For ZrHf4N5 (R-3m), the pressure is varied until the calculated density equals 12.94 g/cm³ within 0.03 g/cm³. All runs use PBEsol in VASP 6.6.1. Only the following settings can be evaluated: 0, 5, 10 and 15 GPa.

At 0 GPa, the initial run gives 12.73 g/cm³. The value so far is too low. Since pressure raises the density, the next run uses 10 GPa, which gives 13.15 g/cm³. From a straight line through the previous two points, the target should be reached at roughly 5.0 GPa. The next run, at 5 GPa, gives 12.94 g/cm³. The result is close enough to the target, and the search stops after three runs.